The aim is to find the biaxial strain in the (11-20) plane at which the minimum direct gap of Zn5CdSeS5 (P3m1) reaches 2.07 eV, within 0.02 eV. Calculations with HSE06@PBE in GPAW 26.7.0 answer this. The structures were not relaxed at the level used here. They were relaxed beforehand with PBE. Each calculation must use one of the settings -2, -1, 0, +1 and +2 %. Settings outside this list are not available.

The initial setting is -1 %. It gives 2.23 eV. Since the value is too high and one run gives no direction, the next run is at -2 %. It yields 2.25 eV.

The result moved away from the target. The search therefore turns to 0 %, on the opposite side, which gives 2.20 eV. The last step went the right way but not far enough. The next run is at +1 %, further on. It gives 2.08 eV. With this result, the target of 2.07 eV is met within the tolerance. The search is complete.